A search of crystals that contain chlorine for a given minimum direct gap

The task is to find, among 8 crystals that contain chlorine, one with a minimum direct gap of 4.421 eV, within 0.100 eV. Candidates are calculated one by one with HSEsol in VASP. All structures come from an earlier relaxation with LDA.

For guidance, here is the known mean atomic mass of each candidate:

```
candidate   structure  mean atomic mass (u)
CsICl2           R-3m                 82.68
K3ICl2          P-6m2                 52.52
NaICl2           R-3m                 55.20
LiICl2           R-3m                 51.19
RbNaPb2Cl6     P4/mmm                 73.56
Cs2SnCl6        Fm-3m                 66.36
Li6MgCl8        Fm-3m                 23.30
RbKCl2         P4/mmm                 48.87
```

For crystals that contain chlorine, mean atomic mass and minimum direct gap mostly move in opposite directions in earlier results. A higher mean atomic mass thus points to a smaller minimum direct gap. This rule is limited to crystals that contain chlorine. First comes NaICl2. The calculated minimum direct gap is 3.407 eV. Too low. Next comes RbKCl2, whose mean atomic mass is lower at 48.87 u. Its result is 6.562 eV. A linear estimate from the last two results points to a mean atomic mass of about 53.17 u. The closest candidate left is K3ICl2, with 52.52 u. Its result is 4.470 eV. Its result meets the target of 4.421 eV. This crystal is the answer.